Which of 10 crystals that contain tin has a maximum zone-centre phonon frequency without LO shift of 174 cm⁻¹, within 10 cm⁻¹? The maximum zone-centre phonon frequency without LO shift is calculated with PBEsol in GPAW, one candidate at a time. For each candidate, the bulk modulus is known from earlier calculations:

```
candidate	bulk modulus (GPa)
InCuSn2P4 (I-4)	74.40
TiSnS4 (I-4)	15.69
Sr2HfSnO6 (C2/m)	163.16
CsSn2AsBr2 (P-6m2)	30.52
Ir3Sn2S2 (R-3m)	136.03
Ge2SnTe2Se (P3m1)	44.56
SiSn (Pmma)	61.00
Si4Ge5Sn (I-4)	75.13
GeSnPb2 (P-4m2)	38.62
InAuSn2 (P4/mmm)	60.39
```

Among crystals that contain tin, a higher bulk modulus has mostly gone with a higher maximum zone-centre phonon frequency without LO shift in earlier results. The choice of the next candidate relies on this, within crystals that contain tin only. The search begins with CsSn2AsBr2, whose maximum zone-centre phonon frequency without LO shift comes out at 157 cm⁻¹. Too low: the search moves to a higher bulk modulus, choosing GeSnPb2 (38.62 GPa). The result is 174 cm⁻¹. This matches the target of 174 cm⁻¹ within the tolerance, so the crystal is the one looked for.